Among 13 crystals of space group I-4m2, which one has a minimum direct gap of 0.45 eV? The tolerance is 0.10 eV. Candidates are calculated one after another with PBEsol in VASP 6.6.1. The candidates and their volumes per atom, known from earlier calculations, are shown in the table below.

| candidate | volume per atom (Å³) |
|---|---|
| YTaGe2O8 | 11.839 |
| Al2GaBiAs2 | 25.594 |
| CaZn2O3 | 13.395 |
| AlGa2P2N | 16.955 |
| HfSi2SnO8 | 10.722 |
| Zn2HgSe2S | 23.284 |
| Al2Ga3As5 | 22.785 |
| LiCr4BiO8 | 11.071 |
| Mg2Zn3O5 | 11.866 |
| Al3Ga2In2As7 | 24.259 |
| Si9Ge | 20.299 |
| TiSi2SnO8 | 10.194 |
| Si4Ge5Sn | 22.539 |

Among crystals of space group I-4m2, a larger volume per atom mostly goes with a smaller minimum direct gap. The search uses this rule to choose the next candidate.

The search begins with CaZn2O3, which gives a minimum direct gap of 1.47 eV.

The target is lower than this result. A candidate with a larger volume per atom is therefore chosen. AlGa2P2N, at 16.955 Å³, gives 0.62 eV.

The value is above the target. The next candidate needs a larger volume per atom. Si9Ge has 20.299 Å³ and gives 0.40 eV.

This is the crystal that was looked for. No further candidates need to be checked.